### Search across crystals that contain indium for a given isotopically pure lattice thermal conductivity at 300 K

The aim is to find, among 13 crystals that contain indium, one with an isotopically pure lattice thermal conductivity at 300 K of 24.4 W/(m K) within 2.0 W/(m K). Candidates are calculated one by one using PET-MAD-S 1.6 in UPET. The candidates, with their known values of mean atomic mass, are as follows.

```
candidate,mean atomic mass (u)
GaIn5AsP5 (Pmm2),73
In5Sb2As3 (Imm2),104
InAlSb2 (R3m),96
AlGa2InAs4 (P3m1),73
Al2GaInN4 (P3m1),37
AlInBAs3 (Cm),63
Al2GaInN4 (R3m),37
AlInP2 (R3m),51
Ga2InSb2P (P3m1),88
Ga2In3As5 (Imm2),86
ScAl2InN4 (I-4),34
In4Sb3As (Amm2),112
Al2GaIn2N5 (R3m),42
```

Among crystals that contain indium, a higher mean atomic mass has mostly gone with a lower isotopically pure lattice thermal conductivity at 300 K in earlier results. The search uses this to decide which candidate to try.

1. The calculation for Ga2InSb2P, the first candidate, yields an isotopically pure lattice thermal conductivity at 300 K of 8.2 W/(m K).
2. The result lies below the target. We therefore move to a lower mean atomic mass and try GaIn5AsP5 (73 u), which gives 24.8 W/(m K).

With this result inside the tolerance, the crystal sought has been found.